Determination of the biaxial strain in the (11-20) plane that yields a prescribed minimum direct gap in ZnSiN2 (P3m1)

At which biaxial strain in the (11-20) plane does the minimum direct gap of ZnSiN2 (P3m1) come to 0.311 eV, within 0.020 eV? This is determined below with rVV10 in Quantum ESPRESSO 7.5. The geometries used here had been obtained beforehand by relaxation with PBE. The settings considered here are restricted to 0, +1, +2 and +3 %.

At 0 %, a value of 0.640 eV is obtained. Since the result at the outermost setting already exceeded the target, only settings on one side were left. The calculation was then repeated with +1 %, which gave 0.533 eV. From a straight line through the two most recent results, the target is expected at about +3.1 %. The run is made at +3 %, the nearest available setting, and gives 0.310 eV. The result is therefore sufficiently close to the target of 0.311 eV, and no further runs were needed.